We look for a crystal with a maximum zone-centre phonon frequency without LO shift of 386.26 cm⁻¹, allowing 7.00 cm⁻¹, among 12 crystals that contain lithium. One candidate at a time is calculated with PBEsol in GPAW. Earlier calculations give the mean nearest-neighbour distance for every candidate, as listed below.

```
candidate       structure  mean nearest-neighbour distance (Å)
Li2TiAl           Heusler                               2.6670
LiInS2               Pmmm                               2.5257
Li2AlAg             F-43m                               2.7051
LiGa2Pd           Heusler                               2.6397
LiLaVAs2             Pmmm                               2.6699
Na2Li2TeSe            R3m                               2.8183
LiGaSeS            Pmn2_1                               2.3454
LiIn            CsCl type                               2.8920
LiMgHg       half-Heusler                               2.7318
Na3Li3I2Cl4          P2/m                               2.7207
LiMgAs       half-Heusler                               2.6687
Na5LiS6              Amm2                               2.4805
```

Earlier data on crystals that contain lithium show a tendency that helps here. Those with a larger mean nearest-neighbour distance mostly have a lower maximum zone-centre phonon frequency without LO shift, and the next candidate is chosen accordingly.

First calculated is LiInS2, and the result is 326.84 cm⁻¹. The value is too low. A smaller mean nearest-neighbour distance should help, so LiGaSeS (2.3454 Å) is next. Its result is 386.38 cm⁻¹. That is within the tolerance of the target, and this crystal is the one we wanted.